Finding the biaxial strain in the (010) plane at which W3MoSe4S4 (Pmm2) reaches a target mean nearest-neighbour distance

At which biaxial strain in the (010) plane does the mean nearest-neighbour distance of W3MoSe4S4 (Pmm2) reach 2.458 Å, within 0.001 Å? This question is answered by calculations with PBE+D3(BJ) in VASP 6.6.1. Each run must use one of the following settings: -2, -1, 0, +1 and +2 %.

Starting at 0 %, the value comes out as 2.469 Å. Because the current value is too high and stretching a crystal usually moves its atoms apart, the setting is moved accordingly. The run at −2 % gives 2.458 Å. This result lies within the tolerance of the target, and the search ends here.